### SnSiO4 (C222_1): setting the density by biaxial strain in the (001) plane

At which biaxial strain in the (001) plane does SnSiO4 (C222_1) reach a density of 3.55 g/cm³, to within 0.01 g/cm³? This is settled by PBEsol calculations run in GPAW. We can run at -1, 0, +1 and +2 %, with nothing in between.

At 0 %, the first calculation returns 3.61 g/cm³. Because stretching a crystal usually lowers its density, a value that is too high means stepping toward +2 %. Result: 3.50 g/cm³. Drawing a straight line through the two latest results puts the target at about +1.1 %, so +1 % is used as the nearest available setting. Result: 3.56 g/cm³. This meets the tolerance. Search finished.